We want the biaxial strain in the (110) plane at which SrTiO3 (cubic perovskite) has a band gap of 1.69 eV. A deviation of up to 0.01 eV is acceptable. The calculations use PBEsol in VASP. Runs are possible only at the settings 0, +0.8, +1.6 and +2.4 %.

Step 1: run at 0 %. The value is 1.81 eV. The first setting lies at the end of the range. Its value is too high. So the search continues on the one side that is left, with +1.6 %. This gives 1.69 eV. The value matches the target within the tolerance. The search is complete after two runs.